At which strain along [11-20] under uniaxial stress does the volume per atom of Al2O3 (R3m) reach 9.031 Å³, within 0.005 Å³? PET-MAD-S 1.6 calculations in UPET answer this. Calculations are available only at -1.5, -0.75, 0, +0.75 and +1.5 %.

At −1.5 %, the starting point, the result is 9.011 Å³.

The last result is too low. As stretching a crystal usually gives it more volume, the next candidate is 0 %, whose run gives 9.059 Å³.

Drawing a straight line through the last two runs puts the target near −0.87 %. The closest available setting is −0.75 %, which gives 9.034 Å³.

The result meets the target of 9.031 Å³ within the tolerance. The search is complete.